Among 13 crystals that contain sulfur, we search for one whose band gap equals 3.5 eV to within 0.1 eV. Each candidate is calculated in turn with MS2 in GPAW. All calculations start from crystal structures that were first relaxed with PBEsol. Each candidate's mean atomic mass, known beforehand, appears in the table below.

```
candidate	mean atomic mass (u)
LiYS2 (R-3m)	39.99
GeS2 (I-42d)	45.58
Zn5HgS6 (P3m1)	59.99
In2Cu2SeS3 (C2)	66.49
Cd2SeS (R3m)	83.96
Mg2SeS (P-4m2)	39.91
ZnS (P6_3mc)	48.72
Co4SbAs3S4 (R3)	59.21
Zn2SeS (Cm)	60.45
Co2SbAsS2 (P2_1)	63.11
Zn4SeS3 (P3m1)	54.58
Rb4MoS4 (P-43m)	62.90
TaAu3S4 (P-43m)	112.51
```

Within crystals that contain sulfur, earlier results link a higher mean atomic mass to a smaller band gap in most cases, which offers a guide for the search.

We begin with TaAu3S4, for which the calculation gives 0.6 eV.

Since the value is too low, we move to a crystal with a lower mean atomic mass, namely Zn4SeS3 at 54.58 u. Its result is 2.0 eV.

Being below the target, this result leads us to Mg2SeS, which has a lower mean atomic mass of 39.91 u. The calculation returns 3.5 eV.

That crystal meets the target within the tolerance, so the search concludes here, having taken three runs.